**Finding the pressure that gives AlCo (CsCl type) a chosen mean nearest-neighbour distance**

Using GPAW with PBE, we search for the pressure at which AlCo (CsCl type) reaches a mean nearest-neighbour distance of 2.437 Å, within 0.002 Å. Calculations are available only at the following settings: 0, 3, 6 and 9 GPa.

Our starting point is 0 GPa, which gives 2.475 Å. The value so far is too high. Since pressure usually brings the atoms closer together, the next setting should lie on the side this indicates, so we try 6 GPa. It gives 2.449 Å. If we draw a straight line through the last two results, it meets the target near 8.8 GPa. We run at 9 GPa, the closest setting available, and obtain 2.438 Å. This is within the tolerance of the target, so the search ends here.